Using MACE and MACE-MPA-0, the defect formation energy of 11 scandium vacancies is calculated one candidate at a time until a value of 1.39 eV within 0.30 eV is found.

Values of outward shift of the neighbours from earlier calculations are available for all candidates. They are given below.

```
candidate  crystal structure                                                                  defect  mean outward shift of neighbours (Å)
LaYSc2O6                  R3                              Sc vacancy (site 1 of 2), cell of 29 atoms                                 0.263
Y2ScAlN4                R-3m                                            Sc vacancy, cell of 31 atoms                                 0.158
ScAlCu2O4              P-3m1                                            Sc vacancy, cell of 31 atoms                                 0.126
Y3Sc4InN8                 Pm                              Sc vacancy (site 3 of 4), cell of 31 atoms                                 0.183
Sc3InN4               I4/mmm                              Sc vacancy (site 2 of 2), cell of 31 atoms                                 0.115
Sc8Se                  P-62m                             Sc vacancy (12-fold site), cell of 26 atoms                                 0.015
YSc                  WC type  Sc vacancy, −2.4% biaxial strain in the (0001) plane, cell of 35 atoms                                 0.038
ScCuS2                  P3m1                                            Sc vacancy, cell of 35 atoms                                 0.065
ScAl3N4                 Pmm2                                            Sc vacancy, cell of 31 atoms                                 0.224
ScBAs2                    Cm                             Sc vacancy (12-fold site), cell of 35 atoms                                 0.063
SrSc2ZrO6             Pmc2_1                                            Sc vacancy, cell of 39 atoms                                 0.255
```

Earlier results for scandium vacancies show that those with a larger outward shift of the neighbours mostly have a higher defect formation energy. For scandium vacancies, this is used to guide the choice.

1. Calculation of the first candidate, the Sc vacancy in ScCuS2, yields 5.09 eV.
2. With the result too high, the Sc vacancy in Sc8Se is calculated next, as its outward shift of the neighbours of 0.015 Å is smaller. The value obtained is 1.23 eV.

The target of 1.39 eV is met, so this is the crystal that was looked for.